Which of 15 crystals of space group R-3m has a formation energy of -0.953 eV/atom, give or take 0.080 eV/atom? To answer this, we calculate the formation energy of one candidate after another, using PBEsol in VASP. The following table shows the known mean atomic mass of all candidates.

| candidate | mean atomic mass (u) |
|---|---|
| LiWO2 | 55.7 |
| K5BrCl4 | 41.7 |
| MgCN2 | 16.1 |
| Ti2MoB6 | 28.5 |
| Zn6Sb3As | 83.2 |
| Al2FeCo4Mo | 55.2 |
| Mg6SbAs3 | 49.2 |
| Li2Cr3SeO8 | 26.9 |
| Ni3Ag2SbO8 | 45.8 |
| In2PN | 68.7 |
| Sc2AsO | 45.2 |
| InAgCl2 | 73.4 |
| Mo2P2O | 54.0 |
| Cd2TeS | 96.1 |
| MgZnTe2 | 86.2 |

Among crystals of space group R-3m, earlier results show that the formation energy is mostly higher when the mean atomic mass is higher, which gives us a sensible order in which to test the candidates.

We start with In2PN, whose formation energy comes out as 0.214 eV/atom.

Because the value is above the target, we look for a lower mean atomic mass and take Ti2MoB6 (28.5 u). Its result is -0.905 eV/atom.

This is the crystal we wanted, found after two runs.